**Screening crystals of space group I4/mcm that contain germanium for a target formation energy**

Which crystal should we pick? The candidates are 12 crystals of space group I4/mcm that contain germanium. The goal is a formation energy of -0.251 eV/atom, within 0.010 eV/atom. We compute the formation energy of each candidate separately, with PBE+U in VASP 6.6.1.

The table below lists the volume per atom for each candidate. These values come from earlier calculations.

\begin{tabular}{lr}
\hline
candidate & volume per atom (Å³) \\
\hline
PrEu4Si2Ge & 29.96 \\
Ca4GdSiGe2 & 27.06 \\
Gd3Hg4Ge & 25.37 \\
GdNi9Ge4 & 13.19 \\
Gd3Ag4Ge & 23.82 \\
EuGd4Si2Ge & 26.06 \\
EuRh9Ge4 & 16.18 \\
Eu3In4Ge & 29.98 \\
EuNi9Ge4 & 13.40 \\
EuCo9Ge4 & 13.26 \\
EuFe4Co5Ge4 & 13.74 \\
GdCo9Ge4 & 13.03 \\
\hline
\end{tabular}

Among crystals of space group I4/mcm that contain germanium, a larger volume per atom mostly goes with a lower formation energy. This guides our choice.

1. Our first calculation is for EuRh9Ge4. It gives -0.409 eV/atom.
2. To bring the value up, the next candidate has a smaller volume per atom: GdCo9Ge4 (13.03 Å³). The result is -0.253 eV/atom.

This crystal is the one we were looking for.